For Al5Rh2Ru3 (P4/mmm), we search for the biaxial strain in the (100) plane that gives a mean nearest-neighbour distance of 2.556 Å, with a tolerance of 0.002 Å. The calculations use PBEsol in the unnamed plane-wave code. The settings we are able to run are -2, -1, 0, +1 and +2 %, and no others.

Starting at 0 %, we obtain 2.565 Å.

A value that is too high has to be corrected, and because stretching a crystal usually moves its atoms apart, the correction means going to -1 %. That run gives 2.556 Å.

That falls within the tolerance, so the search is finished.